Goal: among 14 crystals of space group R-3m that contain fluorine, one with an electronic permittivity of 1.9, within 0.1. The electronic permittivity is calculated per candidate with PBEsol in VASP.

Earlier calculations give the minimum direct gap for every candidate. These values are collected in the following table.

```
candidate  minimum direct gap (eV)
BiOF                           3.1
LiHF2                          8.3
BaPbF6                         3.0
YOF                            4.9
KNaF2                          6.1
NaHF2                          7.1
KYF4                           7.2
ScOF                           4.5
NaAgF2                         1.6
Cs2HF                          3.4
CaPbF4                         4.9
SrPbF4                         4.9
Ba2CuO2F                       2.3
NaScF4                         6.3
```

The search is guided by earlier results for crystals of space group R-3m that contain fluorine: where the minimum direct gap is larger, the electronic permittivity is mostly lower.

For KYF4, the first candidate, the calculation gives 2.2. The result exceeds the target. We pick a crystal with a larger minimum direct gap, LiHF2 at 8.3 eV, and obtain 1.9. This crystal is the one that was looked for, and the search ends.